Calculations with PBE0@PBE in GPAW are used to identify which of 11 crystals that contain chlorine reaches a band gap of 8.03 eV, within 0.20 eV. The candidates are treated one at a time. Before these calculations, the structures were relaxed with a different method, PBE. Each candidate's mean atomic mass is known from the outset and appears in the table below.

| candidate | structure | mean atomic mass (u) |
|---|---|---|
| Na4AgCl5 | Immm | 38 |
| NaLiBrCl | R3m | 36 |
| La3YCl12 | P-6 | 58 |
| Cs2NaYCl6 | Fm-3m | 59 |
| GePbCl4 | R-3m | 70 |
| Ba4HCl4F3 | I-42m | 62 |
| CdHgSb2S4Cl2 | Pmn2_1 | 76 |
| Ag2BrCl | R-3m | 83 |
| BaCa3Cl4F4 | I4mm | 40 |
| CsClO4 | F-43m | 39 |
| GaHgS2Cl | P2/m | 74 |

Earlier results for crystals that contain chlorine show that those with a higher mean atomic mass mostly have a smaller band gap, and this guides the choice among the candidates. For Ag2BrCl, the first crystal examined, the result is 2.84 eV. The result falls short of the target, and the search turns to a lower mean atomic mass. The choice is BaCa3Cl4F4, at 40 u, which yields 7.86 eV. The search is complete: BaCa3Cl4F4 gives 7.86 eV, close enough to 8.03 eV. In total, two runs were needed.